The aim is to find a crystal among 8 crystals of space group Amm2 whose effective electron mass is 0.200 mₑ, accurate to 0.010 mₑ. Candidates are run one at a time with PBEsol in VASP. Earlier calculations give the following minimum direct gaps for the candidates.

| candidate | minimum direct gap (eV) |
|---|---|
| Ba3SrSn2O8 | 2.8 |
| GeSnPb2S6 | 1.2 |
| Al4SiSnO10 | 3.7 |
| Zn3CdSeS3 | 1.0 |
| SnPbO3 | 2.2 |
| MgZn2CdO4 | 0.7 |
| Zr2GeSnO8 | 1.6 |
| Li8SiSnO8 | 3.3 |

The choice is guided by earlier results for crystals of space group Amm2, in which candidates with a larger minimum direct gap mostly have a larger effective electron mass. For Zr2GeSnO8, the first candidate, the calculated effective electron mass is 0.303 mₑ. Too high, then, so we look for a smaller minimum direct gap and pick Zn3CdSeS3 (1.0 eV). The result is 0.134 mₑ. The linear estimate from the last two results is a minimum direct gap of about 1.2 eV. The closest remaining candidate is GeSnPb2S6, at 1.2 eV, which gives 0.206 mₑ. That matches the target of 0.200 mₑ, and the search stops after three runs.